**The biaxial strain in the (001) plane at which BiCl3 (ReO3 type) reaches the wanted band gap**

I looked for the biaxial strain in the (001) plane at which BiCl3 (ReO3 type) has a band gap of 1.10 eV, within 0.01 eV. The runs used PBEsol in VASP 6.6.1. Keep in mind that the settings are limited to -2, -1, 0, +1 and +2 %.

The starting point was 0 %, which gave 1.05 eV.

That is too low. One run doesn't tell which way to go, so I ran a second one at -1 %. It gave 0.92 eV.

The value moved away from the target, so I turned around. A run at +2 % gave 1.11 eV.

This lies within the tolerance of the target. The search took three runs.

Between the runs, an interpolation puts exactly 1.10 eV near +1.67 %.

Below is each run I described, in the same order.

```
strain (%),band gap (eV)
0,1.05
-1,0.92
2,1.11
```